### Matching the electronic permittivity to a target across crystals that contain titanium

Among 12 crystals that contain titanium, which reaches an electronic permittivity of 7.08 to within 0.10? VASP calculations with LDA, one candidate at a time, will tell. Earlier calculations give the following band gaps for the candidates.

```
candidate	structure	band gap (eV)
Ca2TiSnO6	I4/m	3.304
TiO2	P3_121	3.418
SrTiO3	I4/mcm	1.939
TiSnO4	I4_1md	1.611
TiSnPb2O6	I4/m	2.314
MgTiO3	P4mm	2.798
Sr2TiSnO6	Fm-3m	3.216
BaSrTiSnO6	F-43m	3.142
Sr2HfTiO6	I4/m	2.756
Hf2TiSiO8	I-4m2	3.777
TiSnO4	Cmmm	1.722
CaTi2PbO6	I-42m	1.752
```

Among crystals that contain titanium, a larger band gap has mostly gone with a lower electronic permittivity in earlier results, and the search uses this.

We start with CaTi2PbO6 and obtain 7.52. The value exceeds the target, so the next candidate has a larger band gap. TiSnPb2O6, at 2.314 eV, gives 7.11. That is the crystal sought. Search complete after two runs.